Finding the biaxial strain in its plane that gives Sb2S3 (single layer) a chosen film height

The task: find the biaxial strain in its plane at which Sb2S3 (single layer) has a film height of 6.518 Å, give or take 0.010 Å. Calculations with revPBE+D3(BJ), run in CP2K, will answer it. You cannot pick any value you like here. Runs are possible at 0, +0.8, +1.6 and +2.4 %, and at no other settings.

As a first run, we take +1.6 %. This gives 6.438 Å. That is too low. With only one run, we do not yet know which way to go, so a second run is made at 0 %. It gives 6.538 Å. Between 0 % and +1.6 % the result crosses the target. A run at +0.8 %, inside that range, gives 6.489 Å. Since 0 % and +0.8 % are neighbouring settings and their results lie on opposite sides of 6.518 Å, there is nothing in between to try, and neither result is within the tolerance. The best we can report is 0 %, with 6.538 Å. Linear interpolation between the two gives about +0.33 % as the point where the target would be reached.